# How to search crystals of space group C2/m for a target Fermi velocity

The task is to pick, from 8 crystals of space group C2/m, a crystal whose Fermi velocity is 4.7 ×10⁵ m/s, give or take 0.3 ×10⁵ m/s. Each candidate is calculated in turn with LDA, using SIESTA 5.4.2. Before we begin, it helps to look at the mean nearest-neighbour distance of each candidate. The values come from earlier calculations and are shown below.

| candidate | mean nearest-neighbour distance (Å) |
|---|---|
| GaAlSb2 | 2.82 |
| TiNbMo2 | 2.69 |
| MnCoPd2 | 2.59 |
| ZnNiPt2 | 2.60 |
| CuSn3 | 2.76 |
| CdNiPt2 | 2.64 |
| InNiPt2 | 2.66 |
| In2Ag | 3.03 |

Earlier results for crystals of space group C2/m show that those with a larger mean nearest-neighbour distance mostly have a higher Fermi velocity as well. We can use this to guide our choice among the candidates.

First we take CuSn3, for which the Fermi velocity is 11.6 ×10⁵ m/s. To bring the value down, a crystal with a smaller mean nearest-neighbour distance is needed. MnCoPd2, with a mean nearest-neighbour distance of 2.59 Å, gives 2.6 ×10⁵ m/s. From a straight line through the two most recent results, we aim for a mean nearest-neighbour distance of about 2.63 Å. The nearest candidate left is CdNiPt2, at 2.64 Å, and the calculation gives 3.4 ×10⁵ m/s. Joining the last two results with a straight line points to a mean nearest-neighbour distance near 2.72 Å. We choose TiNbMo2, whose mean nearest-neighbour distance of 2.69 Å is closest, and get 4.8 ×10⁵ m/s. The calculation for TiNbMo2 gives 4.8 ×10⁵ m/s, which is close enough to 4.7 ×10⁵ m/s. We are done after four runs.